This search covers 10 crystals of space group Cmc2_1 that contain sulfur. We seek a band gap of 1.47 eV within 0.10 eV. Each candidate is calculated in turn with PBE in VASP 6.6.1.

The table lists the mean atomic mass of each candidate, which is already known.

```
candidate  mean atomic mass (u)
MgCd2S3                   57.55
BeCd2S3                   55.00
ZnCd2SeS2                 72.22
Zr3S2                     67.56
Ge2Bi2S                  119.06
Mg2CdS3                   42.87
Mg2ZnS3                   35.03
Zn3Se2S                   64.36
Be3Te2S                   52.38
Cd3SeS2                   80.05
```

Among crystals of space group Cmc2_1 that contain sulfur, those with a higher mean atomic mass mostly have a smaller band gap, according to earlier results. The search uses this trend. For Zr3S2, the first candidate, the band gap is 0.00 eV. Below the target, the search moves to a lower mean atomic mass and takes Mg2ZnS3 (35.03 u). This gives 2.96 eV. The last two results suggest, by a linear estimate, a mean atomic mass of about 51.40 u. Be3Te2S is closest among those left, at 52.38 u. It yields 2.55 eV. Since the value is too high, we try Zn3Se2S. Its mean atomic mass of 64.36 u is higher. The result is 1.47 eV. This is the crystal sought. In total, four runs were made.